## Tuning the density of states near the Fermi level of AlRh (CsCl type) by thickness of a film with (110) faces

The workflow varies the thickness of a film with (110) faces for AlRh (CsCl type). It stops when the calculated density of states near the Fermi level is within 0.008 states/eV per atom of 0.420 states/eV per atom. All runs use PBEsol in VASP. The crystal structures were relaxed beforehand with PBE. The available settings are limited to 6.4, 8.5, 10.6 and 12.7 Å.

At 12.7 Å, the first run gives 0.329 states/eV per atom.

The first run used the setting at one end of the range, and its value is too low. Only settings on one side of it remain. The next run uses 8.5 Å. It gives 0.425 states/eV per atom.

This value lies within the tolerance. The search is complete after two runs.